For MgSnO2 (P4mm), the pressure is varied until the mean nearest-neighbour distance is within 0.0009 Å of 2.0461 Å. The runs use PBE+D3(BJ) in GPAW. Results can be obtained for 0, 2, 4 and 6 GPa, and for no setting in between or beyond.

A first run at 0 GPa yields 2.0540 Å. The value so far is too high. Since pressure usually brings the atoms closer together, the next setting is 4 GPa, which gives 2.0410 Å.

Fitting a straight line to the last two results puts the target near 2.4 GPa. The run is made at 2 GPa, the nearest available setting, giving 2.0464 Å. This meets the target within the tolerance. The search ends after three runs.